Here the task is to tune the thickness of a film with (10-10) faces until the mean nearest-neighbour distance of PdSb (NiAs type) is 2.6993 Å, within 0.0030 Å. The runs are done with PET-MAD-S 1.6 in UPET. The settings you can choose from are 3.5, 7, 10.6 and 14.1 Å, and nothing in between can be run.

Our first run is at 14.1 Å. The result is 2.7148 Å. With 7 Å, the next run gives 2.6882 Å. This is the only direction left, because the first run used the last setting at one end of the range and its value was too high. Since the results at 7 Å and 14.1 Å bracket the target, we try 10.6 Å, which lies between them, and get 2.6996 Å. This lies within the tolerance of the target, so no further runs are needed.